### Screening films that contain zinc by electron affinity

Among 10 films that contain zinc, which one reaches an electron affinity of 3.550 eV, within 0.060 eV? We calculate the electron affinity with PBE+D3 in GPAW, candidate by candidate. Structure relaxation was done separately, with PBE. The following table lists the band gap of the candidates. All values come from earlier calculations.

```
candidate         crystal structure    film  band gap (eV)
ZnSnO3(100)                    C2/m  10.4 Å           1.61
Zn2SeS(10-10)                P6_3mc   3.4 Å           2.23
ZnO(001)                  rock salt  13.0 Å           0.70
ZnSn2O5(001)                   Cmcm  10.4 Å           0.63
Zn2TeSe(11-20)                 P3m1   8.4 Å           1.85
ZnBe3O4(010)                   Amm2  17.0 Å           2.45
MgZnSe2(11-20)                 P3m1   8.3 Å           2.36
ZnS(11-20)                 wurtzite   5.8 Å           2.76
MgZnCdTe3(11-20)               P3m1   4.5 Å           2.32
ZnCdTe2(11-20)                 P3m1   9.0 Å           1.77
```

Earlier results for films that contain zinc show a trend. Those with a larger band gap mostly have a smaller electron affinity. We use this to guide the choice. The first candidate is ZnBe3O4(010). Its electron affinity comes out as 4.010 eV. The result is too high. ZnS(11-20) has a larger band gap, namely 2.76 eV. It comes out at 3.523 eV. That crystal meets the target of 3.550 eV. The search ends after two runs.